Calculations with PBE in ABINIT 10.8.3, carried out for one candidate at a time, are used to find which of 16 crystals with the zinc-blende structure has a band gap of 0.407 eV within 0.100 eV. A relaxation with PBEsol preceded these calculations and supplied the crystal structures. The table below lists the candidates together with their known mean atomic mass.

```
candidate	mean atomic mass (u)
InBi	162
BN	12
TiGe	60
FeSi	42
AlP	29
AlAs	51
InN	64
RuGe	87
TiC	30
CoSi	44
BAs	43
ZnTe	96
TaGe	127
NbN	53
MgO	20
CdS	72
```

Among crystals with the zinc-blende structure, a higher mean atomic mass has in earlier results mostly gone together with a smaller band gap, and the selection follows this relation.

Calculated first, FeSi has a band gap of 0.000 eV. The value lies below the target. The search therefore moves to TiC, with a lower mean atomic mass of 30 u, and obtains 0.410 eV. This crystal thus meets the target of 0.407 eV within the tolerance and ends the search after two runs.